Target: minimum direct gap of PbBi4Te7 (P-3m1) equal to 0.312 eV within 0.006 eV, varying biaxial strain in the (0001) plane. Method PBE+D3(BJ), code GPAW 26.7.0. There are no runs outside -1.5, -0.75, 0, +0.75 and +1.5 %, so intermediate settings cannot be checked.

Starting at +0.75 % gives 0.282 eV.

Below the target, and one run cannot tell which way to move. At 0 %: 0.312 eV.

That is close enough to 0.312 eV to be within the tolerance, so no further runs are needed.